Sought: a crystal, out of 11 crystals that contain aluminium, whose effective hole mass is within 0.05 mₑ of 1.34 mₑ. Method: rev-vdW-DF2. Program: CP2K. One candidate per run.

Table: band gap of the candidates, from earlier calculations.

```json
[
  {"candidate": "SrAlSiH", "structure": "P3m1", "band gap (eV)": 0.63},
  {"candidate": "YAl2Ga3N6", "structure": "Cm", "band gap (eV)": 1.91},
  {"candidate": "Al6Se5S", "structure": "Cm", "band gap (eV)": 1.19},
  {"candidate": "Al2SeS", "structure": "P-6m2", "band gap (eV)": 1.25},
  {"candidate": "SrAlGaS4", "structure": "P4/nbm", "band gap (eV)": 2.39},
  {"candidate": "AlBN2", "structure": "P3m1", "band gap (eV)": 0.55},
  {"candidate": "Al3SbAsP", "structure": "Imm2", "band gap (eV)": 1.17},
  {"candidate": "Sc3Al2InN6", "structure": "P31m", "band gap (eV)": 2.05},
  {"candidate": "YScAl4N6", "structure": "Cm", "band gap (eV)": 2.59},
  {"candidate": "Al3GaInSb5", "structure": "Cm", "band gap (eV)": 0.41},
  {"candidate": "YAlGaN3", "structure": "P2_1", "band gap (eV)": 2.43}
]
```

The selection uses a trend seen in earlier results for crystals that contain aluminium: a larger band gap mostly comes with a larger effective hole mass. The search begins with Al3SbAsP, for which the calculated effective hole mass is 0.24 mₑ. Since the result falls short of the target, the search turns to YScAl4N6, whose band gap is larger, at 2.59 eV. Its result is 1.48 mₑ. A straight line through the last two results puts the target at a band gap of about 2.43 eV. Of the remaining candidates, YAlGaN3 comes nearest (2.43 eV). It gives 1.37 mₑ. This crystal satisfies the tolerance for the target value 1.34 mₑ, which ends the search after three runs.